For Sn (I4_1/amd), the Fermi velocity should reach 12.67 ×10⁵ m/s, give or take 0.03 ×10⁵ m/s. The setting varied is the strain along [001] under uniaxial stress, and each run uses PBEsol in VASP. Runs are available only at the following settings: -1.2, 0, +1.2 and +2.4 %.

The first calculation is done at 0 % and comes out at 12.85 ×10⁵ m/s. Too high so far. To find out which way to move, a second run is done at +2.4 %, with a result of 12.46 ×10⁵ m/s. A straight line through the last two runs reaches the target at about +1.1 %. The nearest available setting is +1.2 %, which gives 12.66 ×10⁵ m/s. This is close enough to 12.67 ×10⁵ m/s, so no further runs are needed.